For ZnCd3Te4 (P-43m) we are looking for the share of Te replaced by Se that gives a density of 5.66 g/cm³, with a tolerance of 0.01 g/cm³. The calculations use PBEsol in SIESTA. The settings we can run are 0, 25, 50, 75 and 100 %, and those are the only ones available to us.

First we try 0 %. The result is 5.88 g/cm³. Since the first run sat at one end of the range and its value was already too high, there is only one direction left to go. So we move to 50 %, which gives 5.80 g/cm³.

That step went the right way but not far enough, so we go on to 100 %. It gives 5.66 g/cm³. This is close enough to 5.66 g/cm³, and we can stop after three runs.